### Which share of Cd replaced by Mg gives CdS (rock salt) the right lattice parameter a

The question here is at which share of Cd replaced by Mg the lattice parameter a of CdS (rock salt) reaches 5.38 Å, within 0.01 Å. We'll answer it with PBE calculations in Quantum ESPRESSO. Keep in mind that the choices are 0, 25, 50, 75 and 100 %. We can't do a run at any other setting.

First try: 25 %, which gives 5.45 Å.

We're over the target. To see which way things go, we try 50 %, and that gives 5.39 Å.

This result meets the target within the tolerance, and with two runs made, we're finished.